Which of 13 crystals of space group I-42d has a minimum direct gap of 3.27 eV, within 0.20 eV? The minimum direct gap is calculated with HSE06@PBE in GPAW, one candidate at a time. Before these calculations, the structures were relaxed using PBE.

The table gives the known mean atomic mass for every candidate.

| candidate | mean atomic mass (u) |
|---|---|
| ZnCdTe2 | 108.2 |
| RbPH2O4 | 22.8 |
| AlAgSe2 | 73.2 |
| ZnCl2 | 45.4 |
| SnO2 | 50.2 |
| ZnSiP2 | 38.9 |
| CdGeP2 | 61.7 |
| HfSe2 | 112.1 |
| ZrSi2N4 | 29.1 |
| SiS2 | 30.7 |
| SiO2 | 20.0 |
| MgGeP2 | 39.7 |
| SiSe2 | 62.0 |

Guide: for crystals of space group I-42d, earlier results show a smaller minimum direct gap mostly where the mean atomic mass is higher. The first run, for SiS2, gives 4.43 eV. Too high. Next is ZnCl2, whose mean atomic mass is higher (45.4 u). Result: 5.56 eV. The rule of thumb fails for ZnCl2: its result is further from the target. Mean atomic mass does not settle it, so the search continues. To come down, the search turns to a higher mean atomic mass: AlAgSe2 (mean atomic mass 73.2 u) yields 2.11 eV. A straight line through the last two results puts the target at a mean atomic mass of about 63.9 u. Nearest among those left is SiSe2 (62.0 u), which gives 3.45 eV. This crystal is therefore the answer, found after four runs.